# Finding a suitable estimated Vickers hardness among crystals of space group Cm that contain arsenic

We have 15 crystals of space group Cm that contain arsenic and want one whose estimated Vickers hardness is 5.9 GPa, give or take 0.2 GPa. The estimated Vickers hardness is calculated with UPET 0.3.1 at the PET-OMat-S level, one crystal at a time.

The table below lists the bulk modulus of each candidate, taken from earlier calculations.

```
candidate	bulk modulus (GPa)
AlIn4BAs5P	58.36
Ga5As2P3	68.19
Ga5InAs5P	58.35
Al5InSb4As2	50.92
Al4SbAsP2	67.61
Ga4In2AsN5	116.77
Al3GaB2As5P	81.73
Ga4In2As3N3	82.49
Al3GaIn2Sb5As	45.40
AlGa4As5	60.80
Al3Ga2Sb2As3	56.36
AlGa6In5Sb9As3	43.16
Al2Ga3Sb3AsP	53.57
Al3GaB2AsP5	94.16
Al2Ga4As3P3	69.24
```

In earlier results for crystals of space group Cm that contain arsenic, the bulk modulus and the estimated Vickers hardness mostly rise together, with a higher bulk modulus going with a higher estimated Vickers hardness. This tells us which candidate to pick.

The search starts with Ga4In2As3N3, for which we obtain 6.2 GPa.

The result is above the target, so the next candidate should have a lower bulk modulus. We choose Al3GaB2As5P, with 81.73 GPa, and get 7.6 GPa.

With Al3GaB2As5P, we have moved away from the target despite the rule of thumb. The bulk modulus alone does not decide the result, and we carry on searching. Since the value is too high, we look for a lower bulk modulus. AlGa4As5 has 60.80 GPa, and its result is 5.9 GPa.

That falls within the tolerance, so the search among the crystals is complete.